Here is the search for a formation energy of -2.73 eV/atom, within 0.10 eV/atom, among 13 crystals of four elements. Each candidate was calculated in turn with LDA in GPAW.

I have listed the volume per atom for every candidate below, as known from earlier calculations.

```
candidate   structure  volume per atom (Å³)
LiInAuSn        F-43m                19.290
Hf2Be2AlSb      P-6m2                15.643
Sr2TiMnO6      P4/mmm                11.004
La2GaAg4Pb       R-3m                21.497
HfTaNbC3         P3m1                11.130
HfTiPb2O6        I4/m                12.528
Na3Lu2YS6        C2/m                20.595
Zr2TiWSi4          Pm                15.348
Mg2AlCuTe4      I-42m                28.957
Mg2NbAlO6       Fm-3m                10.507
VGaAg2Te4         I-4                28.375
BaMo2PbO8         I-4                14.812
Na3LuY2S6        C2/m                20.899
```

Earlier results for crystals of four elements show that those with a larger volume per atom mostly have a higher formation energy as well, so I used that to guide the choice.

Mg2AlCuTe4 came first and gave -0.55 eV/atom. That is too high, so the next candidate needed a smaller volume per atom: Hf2Be2AlSb, with 15.643 Å³. It gave -0.25 eV/atom. That moved away from the target. So for Hf2Be2AlSb the volume per atom alone doesn't decide it. With the result too high, Mg2NbAlO6 came next because of its smaller volume per atom (10.507 Å³). It gave -2.76 eV/atom. That puts it within the tolerance, so I stopped the search with this crystal.